Which pressure yields the wanted lattice parameter c for CdSnSeS (P4/mmm)

The lattice parameter c of CdSnSeS (P4/mmm) should come to 5.62 Å, within 0.01 Å. The pressure that achieves this is sought with PBE in VASP 6.6.1. At 0, 1, 2, 3 and 4 GPa a run is possible, and at no other setting.

Run one: 2 GPa, giving 5.65 Å. So far the result is too high, and pressure usually shortens the lattice parameters. That points to 4 GPa, which gives 5.60 Å. The last two results, joined by a straight line, point to about 3.2 GPa. At 3 GPa, the closest setting, the value is 5.62 Å. This lies within the tolerance. Done in three runs.